### Finding the strain along [0001] under uniaxial stress that gives ZnS (P6_3mc) the wanted volume per atom

The question is simple to state: what strain along [0001] under uniaxial stress gives ZnS (P6_3mc) a volume per atom of 19.375 Å³, to within 0.010 Å³? Calculations with PBEsol in VASP provide the answer. I can only run the calculation at the following settings: -0.75, 0, +0.75 and +1.5 %.

I begin at 0 %, which gives 19.221 Å³. My result is too low at this point. Since stretching a crystal usually gives it more volume, the next setting should be +0.75 %. It gives 19.312 Å³. A straight line through the last two runs reaches the target at about +1.27 %. The nearest setting available is +1.5 %, which gives 19.381 Å³. With this I have reached 19.375 Å³ within the tolerance, after three runs in all.